**Selection by formation energy within crystals that contain barium**

This section reports on a search among 14 crystals that contain barium for one with a formation energy of -2.388 eV/atom, with a tolerance of 0.100 eV/atom. Each candidate is calculated in turn with PBEsol in GPAW.

For each candidate, the volume per atom has been determined in earlier calculations. These values are as follows.

\begin{tabular}{lrr}
\hline
candidate & structure & volume per atom (Å³) \\
\hline
Ba2ZrTiO6 & Pmm2 & 13.8 \\
BaAl2SnO6 & R32 & 11.1 \\
BaSrNb2O6 & Fm-3m & 13.2 \\
Ba2YCu3O7 & Pmmm & 13.1 \\
BaCuSnS4 & I4mm & 23.0 \\
Ba2MgI2Cl4 & I4/mmm & 36.1 \\
Ba2Si3Ge & Imm2 & 25.4 \\
Ba2SrCaLi4Bi4 & C2/m & 29.4 \\
BaSnTe2 & R-3m & 36.6 \\
Ba2HF3 & R3m & 19.6 \\
BaY2Zr & P-6m2 & 31.8 \\
BaReO3 & P6\_3/mmc & 14.7 \\
Ba3Ge2 & P4\_32\_12 & 33.2 \\
BaMnO3 & P6\_3/mmc & 13.5 \\
\hline
\end{tabular}

Within crystals that contain barium, earlier results suggest that the formation energy is mostly higher where the volume per atom is larger. The candidates are chosen with this in mind. The first candidate is BaY2Zr, whose formation energy comes out as 0.217 eV/atom. Because the result is too high, a candidate with a smaller volume per atom followed, namely BaAl2SnO6 with 11.1 Å³. The calculated value is -2.395 eV/atom. This crystal is therefore the one sought, and the search is concluded after two runs.